At which strain along [100] under uniaxial stress does the uniaxial stress of HfTi2C3 (C2/m) reach −7.7 GPa, within 0.8 GPa? We answer this with PET-MAD-S 1.6 calculations in UPET. Runs can be performed at -2, -1, +1 and +2 %, but not at any intermediate setting.

At +1 %, the first result is 3.9 GPa.

So far the value is too high. We know that more stretching needs more tensile stress, so the search continues with −1 % and obtains −3.9 GPa.

By a linear estimate the target lies near −2.0 %. The nearest setting we can use is −2 %, which gives −7.9 GPa.

The result falls within the tolerance, and no further runs are needed.